# Tuning the lattice parameter c of PaRbF6 (Cmme) through the pressure

To find the pressure at which PaRbF6 (Cmme) attains a lattice parameter c of 6.587 Å, within 0.020 Å, we performed a series of r2SCAN+D3(BJ) calculations with the unnamed plane-wave code. Since runs are possible only at 0, 2.5, 5 and 7.5 GPa, the answer is restricted to these values.

We began at 0 GPa, where the calculation yields 6.953 Å.

It is known that pressure usually shortens the lattice parameters. As the current result was too high, this pointed to 2.5 GPa as the next setting, and the run there gave 6.731 Å.

The straight line defined by the last two results crosses the target at approximately 4.1 GPa, so the next run was made at 5 GPa, the nearest available setting. It yields 6.618 Å.

Although the change went the right way, it was too small, and the next calculation was therefore made further on, at 7.5 GPa. It yields 6.535 Å.

The target of 6.587 Å falls between the results obtained at 5 GPa and 7.5 GPa, which are neighbours among the available settings. Neither result is within the tolerance, however, and the search therefore found no setting. The closest is 5 GPa, which gave 6.618 Å, while linear interpolation puts the crossing at about 5.9 GPa.

All calculations referred to in the preceding paragraphs are gathered in the table below, listed chronologically.

```
pressure (GPa)  c (Å)
0               6.953
2.5             6.731
5               6.618
7.5             6.535
```